Let's find a crystal among 13 films with (110) faces that contain tantalum whose work function is 4.81 eV, within 0.04 eV. We run VASP with r2SCAN on one candidate at a time.

Each candidate's mean nearest-neighbour distance is already known from earlier calculations, and the table collects them:

<table>
<tr><th>candidate</th><th>crystal structure</th><th>film</th><th>mean nearest-neighbour distance (Å)</th></tr>
<tr><td>Ta2NbRu3(110)</td><td>P4/mmm</td><td>4.3 Å</td><td>2.586</td></tr>
<tr><td>TaFeSb(110)</td><td>half-Heusler</td><td>4.2 Å</td><td>2.374</td></tr>
<tr><td>TaW(110)</td><td>Cmme</td><td>6.6 Å</td><td>2.656</td></tr>
<tr><td>Ta(110)</td><td>bcc</td><td>13.9 Å</td><td>2.806</td></tr>
<tr><td>TaNb2CN2(110)</td><td>I4mm</td><td>6.6 Å</td><td>2.133</td></tr>
<tr><td>Ta2Al3Ru5(110)</td><td>–</td><td>11 Å, Ta at the surface</td><td>2.587</td></tr>
<tr><td>TaNbRu2(110)</td><td>P4/mmm</td><td>8.6 Å</td><td>2.641</td></tr>
<tr><td>TiTaRu2(110)</td><td>P4/mmm</td><td>6.5 Å</td><td>2.643</td></tr>
<tr><td>TaP(110)</td><td>I4_1md</td><td>5.9 Å</td><td>2.459</td></tr>
<tr><td>TaAs(110)</td><td>I4_1md</td><td>7.3 Å</td><td>2.545</td></tr>
<tr><td>TiTaSi2Ge2(110)</td><td>F222</td><td>6.3 Å</td><td>2.463</td></tr>
<tr><td>Ta3Ru(110)</td><td>P4/mmm</td><td>4.5 Å</td><td>2.596</td></tr>
<tr><td>TaC(110)</td><td>zinc blende</td><td>10.2 Å</td><td>2.043</td></tr>
</table>

Among films with (110) faces that contain tantalum, earlier results show that a larger mean nearest-neighbour distance mostly comes with a larger work function. This guides which candidate we try next.

We start with TaAs(110), and its work function comes out as 4.21 eV. With the value below the target, Ta(110) is tried next for its larger mean nearest-neighbour distance of 2.806 Å. The result is 4.82 eV. This is the crystal we were looking for, so the search ends here.